### Pressure needed to reach a target lattice parameter a in Cu3AsSe3S (R3m)

The task is to find the pressure at which Cu3AsSe3S (R3m) has a lattice parameter a of 7.796 Å, to within 0.007 Å. The calculations use HSE06 in the unnamed plane-wave code. Calculations are available only at the following settings: 0, 1, 2 and 4 GPa.

The first run, at 0 GPa, gives 7.810 Å.

The value so far is too high. Since pressure usually shortens the lattice parameters, the next setting to try is 1 GPa, which gives 7.773 Å. The search ends without a match. Settings 0 GPa and 1 GPa sit next to each other and their results enclose 7.796 Å, yet both fall outside the tolerance. The best available choice is 0 GPa, giving 7.810 Å, and a straight line between the two results would reach the target near 0.4 GPa.